Finding the strain along [11-20] under uniaxial stress that gives Cd6Te2SeS3 (P3m1) a chosen uniaxial stress

In this example we want to find the strain along [11-20] under uniaxial stress at which the uniaxial stress of Cd6Te2SeS3 (P3m1) comes to -0.3 GPa, within 0.1 GPa. We answer this with calculations using PET-OMAD-S in UPET 0.3.1. Only -1.5, -0.75, +0.75 and +1.5 % are available as settings for the runs, and any answer must be chosen from among them.

At -1.5 %, the starting point of the search, the result is -0.6 GPa. With a value that is too low, we can use what physics tells us to pick the next setting. In this case more stretching needs more tensile stress, which points toward +0.75 %, and that setting gives 0.3 GPa. A straight line through the last two runs reaches the target at about -0.75 %. The nearest setting available is -0.75 %, and it gives -0.3 GPa. The result lies within the tolerance, which means the search is finished. Reaching -0.3 GPa took three runs.